The task was to determine the strain along [111] under uniaxial stress that brings the volume per atom of Al2CoRu (Heusler) to 12.138 Å³ within 0.008 Å³. I used PBEsol in VASP for this. Runs are possible only at the following settings: -2.4, -1.6, -0.8 and 0 %.

The first run, at 0 %, gave 12.291 Å³. With the result too high, I relied on the fact that stretching a crystal usually gives it more volume. That points towards -1.6 %, which gave 12.187 Å³. Drawing a straight line through the last two results, one arrives at about -2.35 %. The closest setting available is -2.4 %, and it gave 12.133 Å³. With this result the target is met within the tolerance, after three runs.

The following table summarises each run in turn, from first to last.

\begin{tabular}{lr}
\hline
strain (\%) & volume per atom (Å³) \\
\hline
0 & 12.291 \\
-1.6 & 12.187 \\
-2.4 & 12.133 \\
\hline
\end{tabular}